For Ba2IrO4 (I4/mmm) we search for the biaxial strain in the (001) plane that gives a volume per atom of 15.153 Å³ within 0.030 Å³. Each run is an HSE06 calculation in the unnamed code. The setup allows runs at -1, 0, +1 and +2 % and at nothing in between.

Our first setting is -1 %. It gives 14.946 Å³. The current result is too low. It helps to recall that stretching a crystal usually gives it more volume. Following that, we moved to 0 %, with a result of 15.147 Å³. Target reached: 0 % gives 15.147 Å³, close enough to 15.153 Å³.